Among 10 crystals of space group P-3m1, the search is for a crystal with an elastic constant C33 of 113.31 GPa, within 3.00 GPa, and the candidates are taken one by one and calculated with vdW-DF-C09 using SIESTA 5.4.2. For each of the candidates, the formation energy is known from previous calculations, as summarised in the table that follows.

| candidate | formation energy (eV/atom) |
|---|---|
| Sc2Zn2S5 | −1.6200 |
| NbSn3S8 | −0.7373 |
| CdH2O2 | −1.1743 |
| Ag2PbS2 | −0.3703 |
| Mg3P2 | −0.6627 |
| ZnNiBi2 | 0.0827 |
| NiRuBi2 | 0.2879 |
| NiAuBi2 | 0.0836 |
| CdAg2S2 | −0.3630 |
| NiH2O2 | −0.9668 |

For crystals of space group P-3m1, earlier results indicate that a higher formation energy mostly comes with a higher elastic constant C33. This relation is used to direct the search.

1. For the first candidate, NbSn3S8, the result is 39.36 GPa.
2. Because the value is below the target, NiRuBi2 is tried next, since its formation energy of 0.2879 eV/atom is higher. It returns 182.63 GPa.
3. A straight line through the last two results puts the target at a formation energy of about −0.2081 eV/atom. Among the remaining candidates, CdAg2S2 comes nearest, with −0.3630 eV/atom, and it gives 111.27 GPa.

The search therefore ends with this crystal, which matches the target of 113.31 GPa after three runs.